Adjusting pressure to reach a set minimum direct gap for InTlSe2 (I4/mcm)

Calculations with SCAN in VASP serve to determine the pressure at which InTlSe2 (I4/mcm) reaches a minimum direct gap of 0.291 eV, within 0.020 eV. Relaxation of the structures had been done with PBEsol in advance. Calculations can be carried out only at the following settings: 0, 1.5, 3, 4.5 and 6 GPa.

The search starts at 0 GPa, which gives 0.792 eV. With the first run at the end of the available range and its result too high, all remaining candidates lie on one side. 3 GPa is tried next and gives 0.528 eV.

The last two runs, joined by a straight line, put the target near 5.7 GPa. 6 GPa is the closest available setting and gives 0.302 eV. That result lies within the tolerance, so the search stops here after three runs.